Among 9 crystals that contain boron, we look for one whose density is 3.610 g/cm³, give or take 0.090 g/cm³, using PBEsol+D3(BJ) in GPAW to calculate one candidate after another.

The mean atomic masses of all candidates are known from the start:

```
candidate    structure  mean atomic mass (u)
BP         zinc blende                  20.9
B6As              R-3m                  20.0
BN         zinc blende                  12.4
BAs        zinc blende                  42.9
B2SbAs           P-4m2                  54.6
Al2BAsP2         I-4m2                  33.6
B6Sb              R-3m                  26.7
CeB6             Pm-3m                  29.3
B4AsN3           P-43m                  20.0
```

Within crystals that contain boron, earlier results link a higher mean atomic mass to a higher density in most cases. That link steers the choice.

First up is BAs, which gives 5.350 g/cm³. That is too high, so the next candidate should have a lower mean atomic mass: B6As, at 20.0 u. It gives 3.683 g/cm³. That matches the target of 3.610 g/cm³ within the tolerance, so the search ends with this crystal.